The question is which of 12 crystals of space group Pm-3m has a volume per atom equal to 15.0 Å³ to within 0.6 Å³. Candidates are calculated one after another with PBE, using the unnamed plane-wave code.

The mean atomic mass of each candidate is already known and is listed below.

| candidate | mean atomic mass (u) |
|---|---|
| Zr2B3 | 42.98 |
| Ti2B3 | 25.63 |
| NaAl3O | 23.99 |
| Zr4W | 109.75 |
| ScAs3Te | 79.46 |
| CaSn3Se4 | 89.01 |
| YSb3As4 | 94.23 |
| BaTl3B | 152.26 |
| Be3SbN | 32.56 |
| P | 30.97 |
| Li3SeF | 23.76 |
| Ga3O2 | 48.23 |

For crystals of space group Pm-3m, earlier results indicate that mean atomic mass and volume per atom mostly rise together: a higher mean atomic mass goes with a larger volume per atom. This relation is used to select candidates.

Run 1, Be3SbN: 10.9 Å³. Below target. Selecting a higher mean atomic mass: Ga3O2, mean atomic mass 48.23 u, result 17.0 Å³. The two most recent results, on a straight line, reach the target at a mean atomic mass of approximately 43.09 u. Calculated next: Zr2B3 (42.98 u), with 15.1 Å³. This crystal meets the criterion, which concludes the search.